## BaZrN2 (P4/nmm): finding the pressure that gives a chosen minimum direct gap

For BaZrN2 (P4/nmm), the minimum direct gap depends on the pressure. Runs with r2SCAN in the unnamed plane-wave code are used to find where it equals 1.42 eV, within 0.01 eV. The settings open to calculation are 0, 4, 8, 12 and 16 GPa.

The search starts at 8 GPa, where the value is 1.38 eV. The result lies below the target. A single run cannot reveal the trend, so the next run is at 4 GPa. The value there is 1.42 eV. This value is close enough to the target of 1.42 eV. No further run is needed.